The lattice parameter c of GdYN2 (P-6m2) is to be brought to 4.9225 Å, within 0.0070 Å, by adjusting the pressure. All runs use AM05+U in VASP 6.6.1. The runs were restricted to 0, 5, 10 and 15 GPa, and no other settings can be evaluated.

At 5 GPa, the initial calculation yields 4.8719 Å.

At this stage the result is too low. It is known that pressure usually shortens the lattice parameters. The search therefore moves to 0 GPa, where the value is 4.9222 Å. The value is sufficiently close to the target of 4.9225 Å, and the search is complete after two runs.